The aim is the biaxial strain in the (001) plane at which ZrO2 (P4_2/nmc) has a mean nearest-neighbour distance of 2.0766 Å (tolerance 0.0007 Å). Runs were done with PBEsol in VASP. The setting can only take the values -1.5, -1, -0.5 and 0 %.

I began at -1 % and got 2.0673 Å. The last value is too low, and stretching a crystal usually moves its atoms apart. The next setting is therefore -0.5 %, with a result of 2.0720 Å. A straight line through the last two runs hits the target at about -0.01 %. The nearest available setting is 0 %, which gives 2.0768 Å. That is close enough to 2.0766 Å to be within the tolerance, so no further runs are needed.